Selection of a crystal by band gap from crystals that contain selenium

We sought, among 11 crystals that contain selenium, a crystal with a band gap of 1.243 eV to within 0.070 eV. Candidates were calculated one after another with PBEsol using VASP. Values of the formation energy from earlier calculations are collected for all candidates in the following table.

| candidate | structure | formation energy (eV/atom) |
|---|---|---|
| Sr4GeTe4Se | R3m | −1.3959 |
| Be3Cd3SeS5 | P3m1 | −0.7002 |
| MgZn3Se2S2 | Cmm2 | −0.8634 |
| KGaSe2 | I-42d | −0.8984 |
| ZnSe2O5 | C2/c | −1.0057 |
| HfW2SnSe8 | C2/m | −0.5293 |
| Hg3TeSe2 | P3m1 | −0.1621 |
| Cd8Te3Se4S | R3m | −0.4771 |
| Hg5TeSe2S2 | Imm2 | −0.1642 |
| ZnSe | zinc blende | −0.6661 |
| Na2Ga2Te3Se | Fmm2 | −0.6196 |

Among crystals that contain selenium, a higher formation energy has mostly been found together with a smaller band gap in earlier results, and the selection of candidates was guided accordingly. The search started with Hg5TeSe2S2, whose band gap comes out as 0.000 eV. To raise the result, we selected a crystal with a lower formation energy: ZnSe, at −0.6661 eV/atom. Its calculation yields 1.233 eV. As this value matches the target within the tolerance, the search ends with this crystal, after two runs in total.